Finding the isotropic strain that gives MgS (rock salt) a target minimum direct gap

Runs with PBEsol in the unnamed code are used to find the isotropic strain at which the minimum direct gap of MgS (rock salt) equals 4.21 eV within 0.05 eV. Calculations are available only at the following settings: -3, -2.5, -2, -1.5, -1, -0.5, 0, +0.5, +1, +1.5, +2, +2.5 and +3 %.

At 0 %, the result is 3.69 eV. This is too low, and one run does not show which way to go. A second run at -0.5 % gives 3.81 eV. From the last two runs, a linear estimate gives about -2.17 %. The closest available setting, -2 %, yields 4.19 eV. The result is close enough to the target of 4.21 eV, and the search stops here.